Among 10 crystals of space group Pnma, the one with a density of states near the Fermi level of 0.252 states/eV per atom is to be found, to within 0.010 states/eV per atom. The candidates are calculated one at a time in FLEUR with LDA. The structures were not relaxed in these calculations. They had already been relaxed with r2SCAN.

The mean atomic mass of each candidate is already known and is listed in the following table.

| candidate | mean atomic mass (u) |
|---|---|
| TaSi | 105 |
| PtGe | 134 |
| TiSi | 38 |
| IrSi | 110 |
| HfSi | 103 |
| PdGe | 90 |
| PtSi | 112 |
| CoSi | 44 |
| RuSi | 65 |
| NiGe | 66 |

In earlier results for crystals of space group Pnma, crystals with a higher mean atomic mass mostly showed a lower density of states near the Fermi level. Candidates are therefore picked with this trend in mind. A value of 0.681 states/eV per atom is obtained for RuSi, the first candidate. This result is too high, so a crystal with a higher mean atomic mass is chosen next: PtGe, whose mean atomic mass is 134 u. It gives 0.258 states/eV per atom. This result lies within the tolerance, and the search among the crystals is stopped here after two runs.